The biaxial strain in the (0001) plane at which Si3Ge (P3m1) reaches a given strain normal to the plane

Using PBE in GPAW, we look for the biaxial strain in the (0001) plane that gives Si3Ge (P3m1) a strain normal to the plane of 1.10 %, within 0.09 %. Calculations are available only at the following settings: -3, -1.5, +1.5 and +3 %.

The search starts at +3 %, where the calculation gives -0.80 %. It helps here to recall that a crystal that is stretched in a plane usually gets thinner across it. The value obtained so far is too low, so the next run uses +1.5 %, on the side this indicates, and yields -0.43 %. The last two runs, joined by a straight line, point to roughly -4.7 %. At -3 %, the nearest available setting, the result is 1.04 %. That is within the tolerance, and the search stops here.